## Exercise: screening crystals that contain arsenic for a chosen band gap

Among 13 crystals that contain arsenic, which one has a band gap of 2.002 eV, within 0.060 eV? I find out with HSE06+D3(BJ) calculations in VASP 6.6.1, one crystal at a time. Before these calculations, I relaxed the crystal structures with a different method, PBEsol. For each candidate I already have the mean atomic mass, shown in the table below.

| candidate | structure | mean atomic mass (u) |
|---|---|---|
| Al2In3SbAs4 | Cm | 81.99 |
| CdGeAs2 | I-42d | 83.72 |
| Ga3AsP2 | Cmc2_1 | 57.67 |
| BaSrZnAs2 | P3m1 | 88.03 |
| Al3InSbAs3 | Ima2 | 67.79 |
| Al2AsP | P3m1 | 39.96 |
| GaAl3As4 | P-43m | 56.29 |
| Al3BAs4 | R3m | 48.93 |
| AlInAs2 | P-4m2 | 72.91 |
| K10Au2As3P | P3m1 | 65.04 |
| GaIn5As2P4 | P1 | 76.46 |
| In2AsP | R3m | 83.88 |
| Ga4InAs2P3 | P1 | 63.65 |

I choose the candidates using a trend from earlier results: among crystals that contain arsenic, the band gap is mostly smaller where the mean atomic mass is higher.

I begin the search with GaIn5As2P4 and obtain 1.288 eV.

I need a higher value, so I go to a crystal with a lower mean atomic mass. For Ga3AsP2, with 57.67 u, I get 1.980 eV.

This is the crystal I was after, which ends the search.